# Finding the share of N replaced by F that gives NbN (NiAs type) a target density of states near the Fermi level

At which share of N replaced by F does the density of states near the Fermi level of NbN (NiAs type) reach 0.332 states/eV per atom, within 0.020 states/eV per atom? Calculations with r2SCAN in the unnamed code answer this. Calculations are available only at the following settings: 0, 5.56, 12.5 and 25 %.

At 0 %, the result is 0.193 states/eV per atom. The opening run took the outermost setting and fell short of the target. This leaves a single direction open. Moving to 12.5 % gives 0.323 states/eV per atom. That falls within the tolerance, which ends the search. It took two runs in total.